**Searching among crystals of space group I4/mmm for a chosen volume per atom**

There are 11 crystals of space group I4/mmm to choose from, and the target is a volume per atom of 16.86 Å³, within 0.30 Å³. Each candidate gets its own PET-OMat-S calculation in UPET.

Known values of mean atomic mass for all candidates are collected below.

```
candidate  mean atomic mass (u)
Au3Sn                       177
NbGa3                        76
Sr2RuO4                      49
Nb2CrN3                      47
BaO2                         56
AlFe2Mo                      59
Au5Pd3                      163
Ba2HfTe4                    138
Al2Ni                        38
Zr3CN2                       52
Ni2Pd                        75
```

A useful pattern holds for crystals of space group I4/mmm in earlier results: a higher mean atomic mass mostly comes with a larger volume per atom.

First up is Au3Sn, with a result of 19.58 Å³.

Since the value is above the target, Au5Pd3 follows, its mean atomic mass of 163 u being lower. It returns 16.87 Å³.

That matches the target of 16.86 Å³, so this crystal is the one sought.